## Control of the volume per atom of AlAgO2 (P6_3/mmc) by strain along [0001] under uniaxial stress

The aim was to find the strain along [0001] under uniaxial stress that brings the volume per atom of AlAgO2 (P6_3/mmc) to 11.10 Å³, within 0.01 Å³. The calculations used PBEsol in VASP 6.6.1. Runs can be performed at 0, +1, +2 and +3 %, and at no other setting.

The initial run at +3 % resulted in 11.17 Å³. So far the result is too high. It is known that stretching a crystal usually gives it more volume. The search therefore moves to +1 %. There the value is 11.02 Å³. A linear estimate from the last two runs places the target near +2.1 %. We used the nearest available setting, +2 %, and obtained 11.10 Å³. This lies within the tolerance of the target value. No further runs are needed.